A search among crystals of space group Cm for a prescribed effective electron mass

Calculations with PBE in GPAW 26.7.0 are used to identify which of 11 crystals of space group Cm has an effective electron mass of 0.65 mₑ, within 0.03 mₑ. The candidates are treated one at a time.

The following table lists the minimum direct gap of the candidates, taken from earlier calculations.

| candidate | minimum direct gap (eV) |
|---|---|
| Cs2Sn4Br5Cl5 | 3.1 |
| Al2GaIn2As5 | 0.4 |
| AlGa7As8 | 0.3 |
| AlGa2InS6 | 1.0 |
| Cd7Te4Se2S | 0.4 |
| Cs4Sb3As3 | 0.4 |
| Pt2Sn2SeS7 | 1.1 |
| Ge2SnS3 | 1.2 |
| Al3Ga2Sb2As3 | 0.4 |
| Sc2TiSiO7 | 4.1 |
| Al4GaSb5 | 0.9 |

In earlier results for crystals of space group Cm, the minimum direct gap and the effective electron mass mostly rise together: a larger minimum direct gap goes with a larger effective electron mass. This is used to select candidates. The search begins with AlGa7As8, which gives 0.02 mₑ. As the value falls short of the target, the next candidate is chosen with a larger minimum direct gap. This is Ge2SnS3 (1.2 eV), which yields 0.56 mₑ. With the value too low, Cs2Sn4Br5Cl5 is chosen next for its larger minimum direct gap of 3.1 eV. Its result is 0.64 mₑ. This crystal is the one looked for, and no further candidates need to be examined.